## Finding the strain along a shortest lattice vector under uniaxial stress that gives BiSb5Te9 (single layer) a chosen minimum direct gap

Here the task is to find the strain along a shortest lattice vector under uniaxial stress that brings the minimum direct gap of BiSb5Te9 (single layer) to 0.90 eV, with a tolerance of 0.01 eV. The runs are done with PBE in GPAW 26.7.0. For this question I work with the settings 0, +0.5, +1 and +2 % only, because those are the ones at which a run can be done.

At 0 % I obtain 0.92 eV.
My first run used a setting at one end of the range, and the value came out too high. That leaves settings on one side only, so I try +0.5 % next, which gives 0.90 eV.
This is close enough to the target of 0.90 eV, and the search ends after two runs.